Here we search for one setting. What strain along [001] under uniaxial stress brings the minimum direct gap of Al3PN2 (Cmc2_1) to 2.42 eV? We accept any result within 0.01 eV. The runs use VASP 6.6.1 with PBE. The available settings are -4.5, -3, -1.5 and 0 %. No values in between can be computed here.

The first run is at 0 %. It gives 2.60 eV.

We started at the extreme setting. The value was too high. So we can only move in one direction, and -1.5 % comes next. It gives 2.51 eV.

Fit a straight line to the last two points. The target falls at roughly -3.0 %. So we run at -3 %, the nearest setting. We get 2.42 eV.

This is within the tolerance, and the search ends. In total we made three runs.